So here's the problem: for Nb2WMo (Pmm2), what pressure gives a lattice parameter b of 4.481 Å, to within 0.006 Å? We'll work it out with PET-MAD-S 1.6 calculations in UPET. We can only run the calculation at a fixed set of settings, namely 0, 4, 8, 12 and 16 GPa.

The first run, at 12 GPa, gives 4.455 Å. The current value is too low. It is known that pressure usually shortens the lattice parameters. Following that, the next setting is 4 GPa, with a result of 4.518 Å. A linear estimate from the last two points puts the target near 8.7 GPa. So we go to 8 GPa, the closest available setting, and get 4.485 Å. That meets the target of 4.481 Å within the tolerance. The search took three runs in total.